Finding the biaxial strain in the (11-20) plane that gives Mg2ZnCdO4 (P3m1) a target mean nearest-neighbour distance

We look for the biaxial strain in the (11-20) plane that brings the mean nearest-neighbour distance of Mg2ZnCdO4 (P3m1) to 2.037 Å, with a tolerance of 0.002 Å. Each run uses PET-OMat-S in UPET. You can run the calculation only at 0, +1.2, +2.4 and +3.6 %.

A first calculation at 0 % gives 2.018 Å.

So far the result is too low. We know that stretching a crystal usually moves its atoms apart. This tells us which side to search, and the next run uses +1.2 %, which gives 2.026 Å.

A straight line through the two latest points meets the target at roughly +2.9 %. At +2.4 %, the nearest setting, the result is 2.037 Å.

With this result the search is complete.

All runs from the steps above appear in the next table, in the order in which they were made.

| strain (%) | mean nearest-neighbour distance (Å) |
|---|---|
| 0 | 2.018 |
| 1.2 | 2.026 |
| 2.4 | 2.037 |